Searching crystals that contain sulfur for a given minimum direct gap

The aim is a crystal with a minimum direct gap of 0.8 eV, within 0.1 eV, chosen from 9 crystals that contain sulfur. Candidates are calculated one by one with PBE+D3(BJ) in Quantum ESPRESSO. I should add that the structures themselves were relaxed earlier with r2SCAN, not with the method used for these values.

The table below lists the mean atomic mass of each candidate, which is already known.

| candidate | structure | mean atomic mass (u) |
|---|---|---|
| ZnCS3 | R-3c | 34.71 |
| Mg3Zn3Se5S | Cm | 58.00 |
| MgHg3S4 | Pm | 94.29 |
| Ag3Bi2SbS6 | P-3m1 | 87.97 |
| Zn2CdHgS4 | Cm | 71.50 |
| CdHgS2 | Pmn2_1 | 94.28 |
| ZnS | P4_2/mnm | 48.72 |
| ZnCd2HgS4 | P3m1 | 77.38 |
| NaHSO4 | P2_1/c | 17.15 |

For crystals that contain sulfur, I know from earlier results that the minimum direct gap mostly falls as the mean atomic mass rises. Where I need a smaller minimum direct gap, I pick a candidate whose mean atomic mass is higher.

For ZnCS3, the first candidate, I find 1.1 eV. The result is too high. The next candidate should have a higher mean atomic mass, so I take ZnS, with 48.72 u, and obtain 2.3 eV. Contrary to what the rule of thumb suggests, ZnS is further from the target than before. The mean atomic mass alone does not settle the matter, so I go on. Since the value lies above the target, I choose a crystal with a higher mean atomic mass. This is Zn2CdHgS4 (71.50 u), which gives 0.8 eV. That is within the tolerance, so this is the crystal I was looking for.